This memo describes a search for the biaxial strain in the (0001) plane at which Mo4Te2SeS5 (P3m1) has a mean nearest-neighbour distance of 2.464 Å, within 0.001 Å. Each run is a calculation with rev-vdW-DF2 in Quantum ESPRESSO. The available settings are limited to -4.5, -3, -1.5 and 0 %, and no runs are possible between or beyond them.

The search begins at 0 %. The result is 2.484 Å. The value so far is too high. Since stretching a crystal usually moves its atoms apart, the next run moves to -1.5 %, which gives 2.473 Å.

A linear estimate from the last two runs puts the target at about -2.7 %. We run the nearest available setting, -3 %, and get 2.464 Å. This is within the tolerance, so the search ends here after three runs.